Using VASP 6.6.1 with LAK, maximum atomic spin moment is calculated candidate by candidate to find which of 16 crystals that contain oxygen reaches 4.02 μB within 0.10 μB. Before the present calculations, each structure was relaxed with PBE.

As a starting point, the table below gives the density of states near the Fermi level of each candidate from earlier calculations.

```
candidate           DOS within 0.2 eV of the Fermi level (states/eV per atom)
VWO4 (Cmmm)                                                               0.3
Ti3Pb3S2O2 (C2)                                                           0.4
BaSrCrBiO6 (F-43m)                                                        0.6
TaFeSn2O6 (P4/mmm)                                                        0.0
Sr2HfRuO6 (C2/m)                                                          0.3
Al2RuBiO6 (R3)                                                            0.4
KTaFeBiO6 (P4mm)                                                          0.3
Y2TiAlO6 (Fm-3m)                                                          0.4
TiNbO4 (I-4m2)                                                            0.4
CoPb2TeO6 (Fm-3m)                                                         0.6
VWO4 (I-4m2)                                                              0.4
BaHfTi2O6 (P4/mmm)                                                        0.4
Y2AlFeO6 (Fm-3m)                                                          0.4
AlFeBi2O6 (P4/mmm)                                                        0.1
Sr2NbVO6 (P4/mmm)                                                         0.1
MnFeSb2O6 (Cm)                                                            0.2
```

The choice of candidates relies on a trend from earlier results for crystals that contain oxygen: a higher density of states near the Fermi level mostly goes with a smaller maximum atomic spin moment.

First in line is VWO4 (Cmmm), with a maximum atomic spin moment of 1.80 μB.

Next is TaFeSn2O6, whose density of states near the Fermi level of 0.0 states/eV per atom is lower. Its result is 4.19 μB.

Since the value is too high, AlFeBi2O6 is tried next, having a higher density of states near the Fermi level of 0.1 states/eV per atom. It yields 4.07 μB.

Matching the target of 4.02 μB, this crystal is the one sought, found after three runs.